Screening films that contain hafnium by density of states near the Fermi level

Which of 10 films that contain hafnium has a density of states near the Fermi level of 0.40 states/eV per atom, to within 0.02 states/eV per atom? The density of states near the Fermi level is calculated for one candidate at a time, with PBEsol in VASP.

The following table gives the mean nearest-neighbour distance for each candidate, as found in earlier calculations.

\begin{tabular}{lrrr}
\hline
candidate & crystal structure & film & mean nearest-neighbour distance (Å) \\
\hline
HfTi2CN2(10-10) & P-3m1 & 10.7 Å & 2.0550 \\
HfN(110) & rock salt & 9.5 Å & 2.1819 \\
Hf4NbC5(110) & I4/mmm & 9.1 Å & 2.2213 \\
HfTiSi3Ge(100) & C2 & 6.5 Å & 2.5825 \\
HfSn(11-20) & R-3m & 11.2 Å & 2.9780 \\
HfMoSi(100) & Pnma & 10.4 Å & 2.5488 \\
HfTa(11-20) & R-3m & 9.1 Å & 2.8397 \\
HfAl3(111) & Cu3Au type & 11.7 Å & 2.8165 \\
HfTiSi2(100) & Pmn2\_1 & 3.7 Å & 2.5107 \\
HfTi4N5(010) & Immm & 6.4 Å & 2.0686 \\
\hline
\end{tabular}

Previous work on films that contain hafnium shows that a larger mean nearest-neighbour distance mostly comes with a higher density of states near the Fermi level, which gives us a sensible order in which to try the candidates.

The search begins with HfTa(11-20), for which the result is 1.31 states/eV per atom.

To bring the value down, we pick a crystal with a smaller mean nearest-neighbour distance: HfTi2CN2(10-10), at 2.0550 Å. This gives 0.37 states/eV per atom.

The last two results, joined by a straight line, point to a mean nearest-neighbour distance near 2.0800 Å. We therefore try HfTi4N5(010) (2.0686 Å), the nearest remaining candidate, and obtain 0.40 states/eV per atom.

That matches the target of 0.40 states/eV per atom within the tolerance, and the search is complete after three runs.